Goal: the strain along [100] under uniaxial stress at which the transverse strain of Si13Ge3 (Cm) reaches 0.22 %, within 0.04 %. Calculations use Tersoff in LAMMPS. Calculations can be done for -2, -1, +1 and +2 % and for no other settings.

The search starts at −2 %, which gives 0.43 %.

Current value: too high. Since a crystal that is stretched in one direction usually shrinks across it, the search moves toward −1 %. The run at −1 % gives 0.21 %.

This is close enough. The search is complete after two runs.

Interpolation between the runs puts exactly 0.22 % at about −1.05 %.